The aim is to find the biaxial strain in the (0001) plane at which the mean nearest-neighbour distance of Ga4Te3S (P3m1) reaches 2.516 Å, within 0.001 Å. Calculations with PBE+D3(BJ) in VASP answer this. The calculations are available only at the following settings: -3, -2, -1 and 0 %.

At 0 %, the result is 2.523 Å. The last result was too high. The correction follows from the fact that stretching a crystal usually moves its atoms apart. The next run was made at -1 %. This gave 2.516 Å. This value is within the tolerance. The search ends after two runs.